I want to find the biaxial strain in the (001) plane at which Mg2ZnCdSeS3 (Cm) has a minimum direct gap of 3.776 eV, to within 0.005 eV. The runs use PBE0@PBE in GPAW 26.7.0. These calculations start from structures relaxed earlier with r2SCAN. Runs are possible only at the following settings: -2.4, -1.2, 0, +1.2 and +2.4 %.

The run at 0 % comes out at 3.737 eV.

That is too low. With one run it is not yet clear which way to go, so a second run is made at -1.2 %. It gives 3.767 eV.

That moved toward the target without reaching it. Going further, to -2.4 %, gives 3.779 eV.

The result is within the tolerance, so no further runs are needed. The search took three runs in total.

Between the runs, an interpolation puts the exact value of 3.776 eV at about -2.10 %.